Sought: the pressure at which CO2 (P4_2/mnm) has a minimum direct gap of 8.94 eV, within 0.01 eV. Calculations with HSE06+D3 in VASP 6.6.1. Of all settings, only 0, 0.5, 1, 1.5 and 2 GPa can be used for runs.

The first run, at 1.5 GPa, gives 8.98 eV. The result is too high, but a single run does not give the direction. At 1 GPa: 8.91 eV. No setting meets the target of 8.94 eV. The neighbouring settings 1 GPa and 1.5 GPa bracket it, but neither is within tolerance. Closest is 1 GPa with 8.91 eV. A linear interpolation reaches the target at about 1.21 GPa.